## Finding the volume per atom that gives Cu (fcc) a chosen pressure

For Cu (fcc), the task is to find the volume per atom at which the pressure equals -4 GPa to within 1 GPa. The runs below are RPBE calculations done in VASP 6.6.1. Calculations are available at 10.897, 11.102, 12.39, 12.879, 13.374 and 13.869 Å³ and at no other settings.

As a starting point, we take 11.102 Å³. The result is 19 GPa. To correct a value that is too high, we use the fact that a smaller volume means a higher pressure. This leads to 12.879 Å³, and the run gives -4 GPa. That is close enough to -4 GPa, and no further runs are needed.